Which of these 11 crystals of space group Pmn2_1 reaches a longitudinal speed of sound of 8.286 km/s (within 0.200 km/s)? We check one candidate after another with MACE-MPA-0+D3(BJ) calculations in MACE.

The table below gives the mean atomic mass of each candidate, which is known beforehand.

```
candidate	mean atomic mass (u)
GaAlN2	31.18
ScTiO3	28.16
ScInO3	41.55
GaAlP2	39.66
GaAlSb2	85.06
HfSnO4	60.20
GaAlAs2	61.64
HfGeO4	52.52
CdBi2O6	69.60
In2SeS	85.17
HfSiO4	45.10
```

Earlier results for crystals of space group Pmn2_1 show that those with a higher mean atomic mass mostly have a lower longitudinal speed of sound. We use that to pick the next candidate.

The first candidate is ScInO3, and its longitudinal speed of sound comes out as 6.114 km/s. The result is below the target, so we move to a lower mean atomic mass and try ScTiO3, at 28.16 u. It gives 8.152 km/s. So this crystal matches within the tolerance, and the search stops here.